Consider 9 films that contain tin. Using PBE in VASP, we calculate the electron affinity candidate by candidate until one reaches 5.6 eV within 0.1 eV. From earlier calculations we have the mean nearest-neighbour distance for each candidate. These values are shown below.

```
candidate        crystal structure                    film  mean nearest-neighbour distance (Å)
CdSnP2(11-20)                  R3m                   8.5 Å                                 2.50
MgSnAs2(11-20)                   –  9 Å, As at the surface                                 2.58
SnTe(110)                rock salt                   9.0 Å                                 3.00
SnPb4S5(11-20)                R-3m                   8.4 Å                                 2.72
Sn2TeS3(110)                  Imm2                   5.4 Å                                 2.56
GeSnTeSe(11-20)                R3m                   6.4 Å                                 2.67
SnPb4Te4Se(100)               Imm2                   4.6 Å                                 2.98
GeSnO4(010)               P2_12_12                  10.2 Å                                 1.88
HfSnO4(010)                   Cmmm                  13.8 Å                                 2.03
```

Earlier results for films that contain tin show that mean nearest-neighbour distance and electron affinity mostly move in opposite directions, so that a larger mean nearest-neighbour distance tends to go with a smaller value of electron affinity. We use this to guide the choice among the candidates.

The search opens with SnPb4Te4Se(100), whose electron affinity is 3.6 eV.

Since the result is too low, we choose HfSnO4(010), whose mean nearest-neighbour distance of 2.03 Å is smaller. The calculation gives 5.6 eV.

This is the crystal we were looking for, and it took two runs to find it.